The question was which pressure brings the density of Zn3SeS2 (P6_3mc) to 4.98 g/cm³, give or take 0.02 g/cm³. I answered it with PBEsol runs in VASP 6.6.1. Keep in mind that the settings are limited to 0, 2, 4, 6 and 8 GPa.

First I tried 0 GPa. The result was 4.63 g/cm³. So far the value is too low. Since pressure raises the density, the next setting should be 4 GPa. It gives 4.86 g/cm³. A straight line through the last two runs reaches the target at about 6.1 GPa. The nearest available setting is 6 GPa. It gave 4.97 g/cm³. This lies within the tolerance of the target. The search took three runs.